At which pressure does InBSbP (R3m) have a lattice parameter a of 3.83 Å? A deviation of up to 0.01 Å is accepted. The search uses r2SCAN calculations run in VASP. Only the settings 0, 1.5, 3 and 6 GPa are available for runs.

The first run is made at 0 GPa. It gives 3.93 Å.
Status: the value is too high. Known relation: pressure usually shortens the lattice parameters. Next setting: 1.5 GPa. Result: 3.90 Å.
A straight line through the last two runs reaches the target at about 5.0 GPa. The nearest available setting is 6 GPa. It gives 3.83 Å.
This value is within the tolerance around the target of 3.83 Å. The search is complete after three runs.